**Search across crystals that contain germanium for a given transverse speed of sound**

Among 14 crystals that contain germanium, we look for one whose transverse speed of sound lies within 0.090 km/s of 2.953 km/s. The calculations use VASP at the LDA level, one candidate at a time. The candidates and their mean nearest-neighbour distance, as found in earlier calculations, are as follows.

```
candidate,mean nearest-neighbour distance (Å)
HfGeO4 (Cmmm),1.9216
MgZnGe2O6 (R3),1.8873
Mg8Si3Ge (Pm-3m),2.7165
GeSe (R3m),2.6672
GeSn (rock salt),2.8290
SiGe (zinc blende),2.3836
GeC (zinc blende),1.9775
TiTaGe2 (Amm2),2.6832
HfGeO4 (I-4m2),1.9132
Ti2NiPtGe2 (P-4m2),2.4467
Si2Ge3C (I-4m2),2.2177
Si4GeSn5 (Imm2),2.5231
NbGe (rock salt),2.5831
GeTe (R3m),2.8256
```

In earlier results for crystals that contain germanium, crystals whose mean nearest-neighbour distance is larger mostly have a transverse speed of sound that is lower. This trend steers the search. The calculation for GeSe, the first candidate, yields a transverse speed of sound of 2.535 km/s. Too low. The next choice is Ti2NiPtGe2, whose mean nearest-neighbour distance of 2.4467 Å is smaller, and it yields 2.980 km/s. The value is close enough to 2.953 km/s, so this is the crystal required.